At which pressure does the density of Ba2MgI2Cl4 (I4/mmm) come to 3.517 g/cm³, within 0.010 g/cm³? Calculations with PET-MAD-S 1.6, carried out in UPET, are used to answer this. A run may be performed at each of the settings 0, 0.5, 1, 1.5 and 2 GPa, but at no other setting.

Starting at 0 GPa, the calculation gives 3.451 g/cm³. It is known that pressure raises the density. As the value so far is too low, the next setting lies on the side this indicates, and the run at 1 GPa gives 3.591 g/cm³.

Drawing a straight line through the last two points puts the target near 0.47 GPa. The next run is therefore made at 0.5 GPa, the nearest available setting, and gives 3.524 g/cm³. This result is acceptable within the tolerance, which ends the search.

For reference, all runs are collected in the following table in the sequence in which they were made.

```
pressure (GPa)	density (g/cm³)
0	3.451
1	3.591
0.5	3.524
```